Here 12 crystals that contain tantalum are screened for a volume per atom of 14.234 Å³, with a tolerance of 0.500 Å³, by calculating one candidate after the other with r2SCAN+rVV10 in the unnamed code. The mean atomic mass is already known for every candidate and is listed below.

| candidate | structure | mean atomic mass (u) |
|---|---|---|
| LaYTa2S8 | Cm | 70.5 |
| TaSn2BiO6 | Pmm2 | 72.3 |
| Mg2TaAlO6 | Fm-3m | 35.3 |
| TiTaC2 | Pmmn | 63.2 |
| Ta2CrRuN2 | P4mm | 90.5 |
| KNaTaNbO6 | R3 | 43.2 |
| Ba2LaTaO6 | Fm-3m | 69.1 |
| Ba2ScTaO6 | Fm-3m | 59.7 |
| Ta2BP | R-3m | 100.9 |
| TaSe2 | Pa-3 | 113.0 |
| Ta2Mo2Te7Se | Pm | 127.2 |
| Ta2PdP3F3 | Cm | 68.7 |

In earlier results for crystals that contain tantalum, those with a higher mean atomic mass have mostly had a larger volume per atom as well, and this guides the choice here. LaYTa2S8 was calculated first and gives a volume per atom of 23.161 Å³. Being too high, this calls for a candidate with a mean atomic mass that is lower. Mg2TaAlO6, at 35.3 u, gives 10.774 Å³. From a straight line through the last two points, the target should lie at a mean atomic mass of around 45.1 u. KNaTaNbO6, at 43.2 u, is the closest of those left and gives 12.433 Å³. The last two results, joined by a straight line, suggest a mean atomic mass of about 51.8 u. That makes Ba2ScTaO6 the next choice, with 59.7 u, and it returns 13.842 Å³. That matches the target of 14.234 Å³, and the search ends after four runs.